## Setting the volume per atom of VGaSe2S2 (P-4m2) by variation of biaxial strain in the (001) plane

Calculations with PBE+D3(BJ), performed in GPAW, were used to establish at which biaxial strain in the (001) plane the volume per atom of VGaSe2S2 (P-4m2) came to 22.677 Å³ within a tolerance of 0.070 Å³. Only the settings -4.5, -3, -1.5 and 0 % were accessible to the calculations.

At -1.5 %, the initial calculation yielded 23.146 Å³. The current value was too high, and because stretching a crystal usually gives it more volume, the search turned to the side this implied. At -4.5 % the result was 22.152 Å³. Drawing a straight line through the two most recent results gave an estimate of about -2.9 %. At -3 %, the nearest setting available, the value was 22.660 Å³. This met the target of 22.677 Å³ within the tolerance, and no further runs were made.